We want to find the biaxial strain in the (001) plane at which the volume per atom of ZrGe3O8 (C222) comes to 11.86 Å³, to within 0.01 Å³, using PBE calculations in VASP. We can run the calculation at -0.5, 0, +0.5 and +1 %, but not at settings between these values.

The search begins at 0 %, with a result of 11.82 Å³. Our current value was too low. Physics helps here: stretching a crystal usually gives it more volume. That fixes the side of the next setting, +1 %, and the run there gave 11.93 Å³. Taking a straight line through the last two runs, we expect the target near +0.36 %. The run at +0.5 %, the nearest setting available, gives 11.88 Å³. The search ends without a match. The target, 11.86 Å³, falls between the results for the neighbouring settings 0 % and +0.5 %, and both lie outside the tolerance. We report +0.5 %, with 11.88 Å³, as the closest. A linear interpolation suggests the target would be reached at about +0.33 %.